W4TeSe7 (Cm) and the strain along [010] under uniaxial stress needed for a target volume per atom

At which strain along [010] under uniaxial stress does the volume per atom of W4TeSe7 (Cm) reach 20.665 Å³, within 0.020 Å³? Calculations with PBE+D3(BJ) in VASP answer this. Only the settings -0.8, 0, +0.8 and +1.6 % are available for calculation.

Starting at 0 %, we get 20.442 Å³. The value so far is too low. Since stretching a crystal usually gives it more volume, the next run moves to +1.6 %, which gives 20.656 Å³. This one is within the tolerance, and the search finishes.